Which of 15 crystals of space group P1 has a minimum optical phonon frequency of 97.04 cm⁻¹, within 2.00 cm⁻¹? We calculate the minimum optical phonon frequency for one candidate at a time with MACE-MPA-0 in MACE 0.3.16. For each candidate, the mean nearest-neighbour distance is available from previous calculations and is listed below.

| candidate | mean nearest-neighbour distance (Å) |
|---|---|
| Li2Sc2SiGe3O12 | 1.7843 |
| YInSiGeO7 | 1.7882 |
| Si3CO8 | 1.5313 |
| Na7AgB4O10 | 1.7406 |
| La3Y3TaNbSe14 | 2.7014 |
| Mg4SiGe3N8 | 1.8923 |
| Li2Ga2SiGe3O12 | 1.7738 |
| KNa7B4O10 | 1.7457 |
| GaInSiGeO7 | 1.7645 |
| ScInSiSnO7 | 1.8371 |
| NaLiLa2Hf4O12 | 2.1303 |
| ZrHf2Ge3N8 | 1.9013 |
| HfV3Se8 | 2.5541 |
| ZrSi2GeN4O2 | 1.7267 |
| ZrHf2Sn3N8 | 2.0538 |

Within crystals of space group P1, earlier results show the mean nearest-neighbour distances and minimum optical phonon frequencies mostly moving in opposite directions, with a larger mean nearest-neighbour distance usually meaning a lower minimum optical phonon frequency. This is what guides our choice.

For the first candidate, HfV3Se8, the calculation gives 53.10 cm⁻¹.

Since this falls short, the next candidate should have a smaller mean nearest-neighbour distance. We take ZrHf2Ge3N8, with 1.9013 Å, and get 70.57 cm⁻¹.

The result is below the target, so we pick a crystal with a smaller mean nearest-neighbour distance. Si3CO8, at 1.5313 Å, gives 95.81 cm⁻¹.

Its value matches the target of 97.04 cm⁻¹ within the tolerance, so this is the crystal the search was meant to find.